**Which strain along [11-20] under uniaxial stress gives W2SeS3 (P3m1) the minimum direct gap we want?**

For W2SeS3 (P3m1), the aim is a minimum direct gap of 1.319 eV, within 0.009 eV. The question is what strain along [11-20] under uniaxial stress gets there, and LDA calculations in the unnamed code answer it. The search is confined to 0, +1, +2 and +3 %, as these are the only settings at which runs can be made.

The search opens at 0 %, with a result of 1.500 eV.

With the first run at a limit of the range and its value too high, the remaining candidates all lie on one side. Trying +2 % next gives 1.381 eV.

A linear estimate puts the target at about +3.0 %. With +3 % as the closest available setting, the calculation returns 1.316 eV.

This lands close enough to the target of 1.319 eV, and the search stops there.